At which share of Pb replaced by Al does the maximum zone-centre vibration frequency of Pb (fcc) reach 95.2 cm⁻¹, within 10.0 cm⁻¹? Calculations with PET-OMAD-S in UPET answer this. Runs are possible at 0, 25, 75 and 100 %, and not at any setting in between.

The search starts at 75 %, with a result of 188.3 cm⁻¹. The value is above the target, and a single run does not show which way to go. A second run at 25 % gives 93.7 cm⁻¹. The result lies within the tolerance, and the search stops here. Between the runs, the value would equal 95.2 cm⁻¹ at roughly 25.8 %.